We searched for the pressure at which the mean nearest-neighbour distance of In2TeSe (P4/mmm) equals 3.0969 Å to within 0.0050 Å. All runs used r2SCAN as implemented in VASP 6.6.1. The calculations are limited to 0, 1.5, 3 and 6 GPa.

A first calculation at 0 GPa yielded 3.1982 Å. So far the result is too high. It is known that pressure usually brings the atoms closer together. The search therefore moves to 1.5 GPa. There the value is 3.1694 Å. From the last two runs, a linear estimate puts the target at about 5.3 GPa. The run at the nearest setting, 6 GPa, yielded 3.0980 Å. This lies within the tolerance of the target value. No further runs are needed.